# Screening crystals of three elements for a target maximum zone-centre phonon frequency without LO shift

Among 13 crystals of three elements, one with a maximum zone-centre phonon frequency without LO shift of 296 cm⁻¹ (tolerance 20 cm⁻¹) is sought. Candidates are calculated one after the other with PBEsol+D3(BJ) in SIESTA.

The following table lists the volume per atom of each candidate, taken from earlier calculations.

| candidate | structure | volume per atom (Å³) |
|---|---|---|
| Mg2SeS | R-3m | 18.422 |
| Al3Sb2As | I-4m2 | 26.621 |
| Ga3Sb2As | I-4m2 | 26.215 |
| MgSnN2 | P3m1 | 14.087 |
| MgGeN2 | R3m | 11.976 |
| ZnSnO3 | R32 | 11.374 |
| Ga2AsP | R3m | 21.206 |
| ZnHgSe2 | P-4m2 | 24.592 |
| Ga2TeSe | R3m | 26.092 |
| Ag4SO | P-43m | 20.318 |
| Cd2BrCl3 | P-6m2 | 29.766 |
| RbLaF4 | R-3m | 18.234 |
| Al3As2P | Imm2 | 21.818 |

The choice of candidates is guided by earlier results for crystals of three elements, in which a larger volume per atom mostly came with a lower maximum zone-centre phonon frequency without LO shift. We start with MgGeN2, which gives 821 cm⁻¹. Since the value is too high, the next candidate is Cd2BrCl3, with a larger volume per atom of 29.766 Å³. Its result is 308 cm⁻¹. This crystal therefore meets the requirement, which completes the search.